Finding a crystal with a chosen electron affinity among films with (001) faces that contain chlorine

The task is to find, among 12 films with (001) faces that contain chlorine, a crystal with an electron affinity of 1.12 eV give or take 0.10 eV. We work through the candidates one by one, using r2SCAN in VASP. The crystal structures had been relaxed beforehand with PBEsol.

From earlier calculations, we already know the band gap of each candidate. The table below lists these values.

| candidate | crystal structure | film | band gap (eV) |
|---|---|---|---|
| NaCl(001) | – | 14 Å, Na at the surface | 5.940 |
| SiGe2Cl(001) | – | 10 Å, H-capped, Cl at the surface | 1.037 |
| KCl(001) | rock salt | 9.4 Å | 5.795 |
| CaCl2(001) | – | 10 Å, Ca at the surface | 5.760 |
| Cs2AgAuCl4(001) | – | 11 Å, Au at the surface | 1.983 |
| Na3Ag2Cl5(001) | – | 14 Å, Ag at the surface | 2.268 |
| AgCl(001) | rock salt | 16.3 Å | 1.508 |
| CsAgCl2(001) | – | 11 Å, Ag at the surface | 3.339 |
| K2Na3Cl5(001) | – | 14 Å, K at the surface | 5.476 |
| Ba2Ca3Cl10(001) | – | 10 Å, Ba at the surface | 4.920 |
| Na3Li2Cl5(001) | – | 14 Å, Li at the surface | 5.814 |
| BaCl2(001) | Pnma | 14.0 Å | 5.780 |

Earlier results show that, for films with (001) faces that contain chlorine, the electron affinity is mostly smaller where the band gap is larger. This is the rule we use to pick candidates. Our first calculation is for CaCl2(001), with a result of 1.34 eV. The value lies above the target, so we turn to NaCl(001), whose band gap of 5.940 eV is larger. It comes out at 1.09 eV. This crystal matches the target of 1.12 eV, so the search ends after two runs.